**Adjusting biaxial strain in the (001) plane to bring Li4NF (I4_1/a) to a target mean nearest-neighbour distance**

Target for Li4NF (I4_1/a): a mean nearest-neighbour distance of 1.89 Å, within 0.01 Å. I vary the biaxial strain in the (001) plane and calculate each setting with PBEsol in VASP 6.6.1. I can only run the calculations at -2.4, -1.2, 0, +1.2 and +2.4 %.

The first setting I try is 0 %. Result: 1.92 Å. The last result is too high, and stretching a crystal usually moves its atoms apart. I therefore chose −1.2 % as the next setting. Result: 1.91 Å. A straight line through the last two runs reaches the target at about −3.6 %. The nearest available setting is −2.4 %, which gives 1.89 Å. That is within the tolerance, so I stop here after three runs.